The question here is which of 12 films with (110) faces has an ionisation energy of 4.2 eV, within 0.2 eV. The ionisation energy is calculated for one candidate at a time with HSEsol in VASP. The crystal structures had been relaxed beforehand with r2SCAN. The table below lists the band gap of each candidate, taken from earlier calculations.

| candidate | crystal structure | film | band gap (eV) |
|---|---|---|---|
| Hf2InPt2Sb(110) | I-42d | 4.5 Å | 0.3 |
| GaCuS2(110) | I-42d | 7.5 Å | 2.6 |
| HfSi2C3(110) | Cmc2_1 | 9.9 Å | 1.4 |
| PbO2(110) | rutile | 10.6 Å | 0.6 |
| InAgSe2(110) | I-42d | 6.4 Å | 2.2 |
| MgSiAs2(110) | I-42d | 6.3 Å | 1.0 |
| Ta2O5(110) | C2/c | 9.1 Å | 4.4 |
| InCuSe2(110) | I-42d | 6.1 Å | 1.6 |
| CdSiBi2(110) | I-42d | 6.9 Å | 0.3 |
| BiVO4(110) | I4_1/amd | 5.2 Å | 4.7 |
| CuI(110) | zinc blende | 19.0 Å | 2.7 |
| SiGe(110) | zinc blende | 5.9 Å, H-capped | 2.1 |

As earlier results for films with (110) faces show, those with a larger band gap tend to have a higher ionisation energy, which serves as a guide in choosing candidates.

For CuI(110), the first candidate, the ionisation energy comes out as 5.7 eV. To bring the value down, the next candidate is HfSi2C3(110), whose band gap is smaller at 1.4 eV. The result is 4.1 eV. With this result inside the tolerance, the search among crystals ends after two runs.